Finding the strain along [010] under uniaxial stress that gives NbPF (Cmmm) a chosen volume per atom

The aim is to find the strain along [010] under uniaxial stress at which the volume per atom of NbPF (Cmmm) reaches 15.73 Å³, within 0.02 Å³. Calculations with PBEsol in Quantum ESPRESSO 7.5 answer this. Runs could be carried out at -3.6, -2.4, -1.2 and 0 % and at no other setting.

Starting at 0 %, the calculation returns 15.93 Å³. It is known that stretching a crystal usually gives it more volume. With the current value too high, this fixes the side on which the next setting lies. The run at -2.4 % gave 15.72 Å³. This result lies within the tolerance, so the search ends here.